Target: a strain normal to the plane of 0.95 % ± 0.10 % for BP (zinc blende). Setting varied: biaxial strain in the (001) plane. Method: PBEsol+D3(BJ) in VASP 6.6.1. Runs are available only at -2.4, -1.2, +1.2 and +2.4 %.

A first calculation at -2.4 % yields 1.15 %. The result so far is too high. Since a crystal that is stretched in a plane usually gets thinner across it, the next run uses +1.2 %, which gives -0.58 %. Since the runs at -2.4 % and +1.2 % bracket the target, -1.2 % is tried next and gives 0.57 %. The available settings do not reach 0.95 % within the tolerance. It lies between the results for -2.4 % and -1.2 %, which are neighbours. -2.4 % is nearest, with 1.15 %. By linear interpolation, the target corresponds to about -2.0 %.